Dependence of the in-plane Young's modulus of WTeS (single layer) on share of W replaced by Mo

Calculations with PBE in the unnamed code locate the share of W replaced by Mo that brings the in-plane Young's modulus of WTeS (single layer) to 112 N/m, within 1 N/m. Results are available solely for 0, 33.3, 66.7 and 100 %.

The search starts at 33.3 %, with 107 N/m. As the value is too low and the trend unknown, a second run at 0 % yields 112 N/m. The target of 112 N/m is thus met within the tolerance.